Among 9 crystals of two elements, a crystal with a density of 3.8 g/cm³ (tolerance 0.3 g/cm³) is sought. Candidates are calculated one after the other with PBE using VASP 6.6.1. The mean atomic mass of each candidate is already known and is listed below.

| candidate | mean atomic mass (u) |
|---|---|
| PtP (wurtzite) | 113.0 |
| Cs3V (Cu3Au type) | 112.4 |
| SiGe5 (Imm2) | 65.2 |
| Sn2C3 (P-4m2) | 54.7 |
| GeSn2 (I4_1/amd) | 103.3 |
| MgPt (WC type) | 109.7 |
| Si4C3 (P-43m) | 21.2 |
| BeH2 (P1) | 3.7 |
| Er5Br (P6/mmm) | 152.7 |

Among crystals of two elements, those with a higher mean atomic mass have mostly been found to have a higher density as well. The choice is guided accordingly. The first crystal calculated is BeH2, with a density of 0.7 g/cm³. As the value lies below the target, Sn2C3 is selected, having a higher mean atomic mass of 54.7 u. It gives 6.7 g/cm³. A straight line through the last two results puts the target at a mean atomic mass of about 30.1 u. Of the remaining candidates, Si4C3 comes nearest (21.2 u) and gives 3.0 g/cm³. On the basis of the results obtained and the rule by which the search was guided, the wanted crystal is expected to have a mean atomic mass between 21.2 u and 54.7 u. No untried candidate falls within this range, and the search is therefore closed without a match. The closest result, 3.0 g/cm³, was obtained for Si4C3.